Using UPET with PET-MAD-S 1.6+D3(BJ), we calculate the elastic constant C12 of one candidate at a time until one of the 17 crystals of space group I-4 comes within 4.0 GPa of 102.3 GPa.

Before starting, it helps to look at what is already known. The volume per atom of each candidate has been calculated before and is given below.

| candidate | volume per atom (Å³) |
|---|---|
| Ga4SbAsP2 | 22.4 |
| Ga4InAs5 | 23.5 |
| GaInAg2Te4 | 31.8 |
| ZnSiPbSe4 | 28.5 |
| AlGa4P5 | 20.0 |
| AlGaAg2S4 | 21.0 |
| Al5Sb4As | 27.7 |
| Mg2SiSnN4 | 12.1 |
| GaInAg2S4 | 22.6 |
| ZnGePbSe4 | 29.1 |
| ZnAlBS4 | 18.4 |
| HfTiS4 | 26.2 |
| Al5AsN4 | 12.2 |
| AlGa4As5 | 22.5 |
| InAsS4 | 25.5 |
| CaIn2Se4 | 28.6 |
| GaInAg2Se4 | 25.9 |

The search is guided by a trend seen in earlier results for crystals of space group I-4, where a larger volume per atom mostly goes with a lower elastic constant C12.

We begin with Ga4SbAsP2, which gives 48.9 GPa. Too low. We therefore choose Mg2SiSnN4, with a smaller volume per atom of 12.1 Å³, and obtain 101.7 GPa. This result agrees with 102.3 GPa within the tolerance, and the search ends with this crystal after two runs.